**Identification of a crystal with a given band gap among crystals that contain rubidium**

The question addressed was which of 9 crystals that contain rubidium attains a band gap of 2.592 eV, within 0.200 eV. The band gap was calculated successively for single candidates, using LDA with VASP 6.6.1. Structural relaxation had been performed with r2SCAN before the calculations reported here. The following table lists the candidates together with their known mean atomic mass.

| candidate | structure | mean atomic mass (u) |
|---|---|---|
| Rb2TaBr6 | Fm-3m | 92 |
| Rb2PdCl6 | Fm-3m | 54 |
| RbCl | rock salt | 60 |
| RbK2Cl3 | Immm | 45 |
| CsRbPdBr5Cl | Imm2 | 84 |
| RbIn6Ag4 | P-6m2 | 110 |
| Rb2ZrCl6 | Fm-3m | 53 |
| RbInTe2 | I4/mcm | 114 |
| CsRbGe2Br6 | Pm | 84 |

For crystals that contain rubidium, it was found earlier that the band gap is mostly smaller where the mean atomic mass is higher. This trend is used in selecting candidates. The search was started with RbIn6Ag4. Its band gap was found to be 0.000 eV. Since the last result was too low, a candidate with a lower mean atomic mass was taken. For Rb2PdCl6 (54 u), 1.089 eV was obtained. A result below the target was obtained, so RbK2Cl3 was selected, having a lower mean atomic mass of 45 u. The calculation gave 4.642 eV. Drawing a straight line through the previous two results pointed to a mean atomic mass of about 50 u. Among those left, Rb2ZrCl6 (53 u) was closest. Its result was 3.436 eV. The search was ended without a match. From the results obtained so far and the rule by which the search was guided, the mean atomic mass of the wanted crystal is expected to lie between 53 u and 54 u, but none of the untried candidates falls in that interval. The closest result was obtained for Rb2ZrCl6, with 3.436 eV.